The aim was to identify the strain along [100] under uniaxial stress at which In6Se7 (P2_1/m) has a transverse strain of -0.68 %, within 0.07 %. To this end, PET-OMAD-S calculations were carried out with UPET. Runs can be performed only at the settings -2, -1, +1 and +2 %, and no intermediate values are accessible.

The search was started at -2 %, where 0.70 % was found. The value obtained so far was too high. Since a crystal that is stretched in one direction usually shrinks across it, the search moved to -1 %, which gave 0.34 %. From a straight line through the two most recent points, the target is expected at about +1.8 %. The run at +2 %, the nearest available setting, yielded -0.68 %. Agreement within the tolerance was thereby reached after three runs, and the search was ended.

The table below gives all of the preceding runs, arranged in the order of their execution.

| strain (%) | transverse strain (%) |
|---|---|
| -2 | 0.70 |
| -1 | 0.34 |
| 2 | -0.68 |